The aim is to find, among 12 crystals that contain tungsten, one with a minimum direct gap of 3.34 eV to within 0.20 eV. Candidates are calculated one after another using r2SCAN in VASP. Structural relaxation preceded the calculations and was carried out with PBE.

The mean atomic mass is already known for every candidate and is listed below.

```json
[
  {"candidate": "SrCaWMoO8 (I-4)", "mean atomic mass (u)": 45},
  {"candidate": "Na2WO4 (spinel)", "mean atomic mass (u)": 42},
  {"candidate": "Li2WO4 (spinel)", "mean atomic mass (u)": 37},
  {"candidate": "HfWO5 (Pmn2_1)", "mean atomic mass (u)": 63},
  {"candidate": "WSe3 (P4/ncc)", "mean atomic mass (u)": 105},
  {"candidate": "W2TeO9 (Cmmm)", "mean atomic mass (u)": 53},
  {"candidate": "Na2WSe4 (P-62m)", "mean atomic mass (u)": 78},
  {"candidate": "W3MoO12 (Pmm2)", "mean atomic mass (u)": 52},
  {"candidate": "Li2HfWO6 (R3)", "mean atomic mass (u)": 47},
  {"candidate": "Y6WO12 (R-3)", "mean atomic mass (u)": 48},
  {"candidate": "WMoO6 (Pmma)", "mean atomic mass (u)": 47},
  {"candidate": "WO3 (P1)", "mean atomic mass (u)": 58}
]
```

Among crystals that contain tungsten, a higher mean atomic mass has mostly gone with a smaller minimum direct gap in earlier results. The choice of candidate follows this.

1. Calculation begins with WSe3, which gives 0.65 eV.
2. Because the last result is too low, Na2WSe4 is chosen next for its lower mean atomic mass, 78 u. It yields 0.35 eV.
3. For Na2WSe4, the result departs from the target instead of approaching it, so the mean atomic mass alone does not decide the outcome. The search goes on. Since the result falls short of the target, the next candidate is Y6WO12, with a lower mean atomic mass of 48 u. Its result is 3.40 eV.

The result matches the target of 3.34 eV within the tolerance, so this is the crystal that was looked for.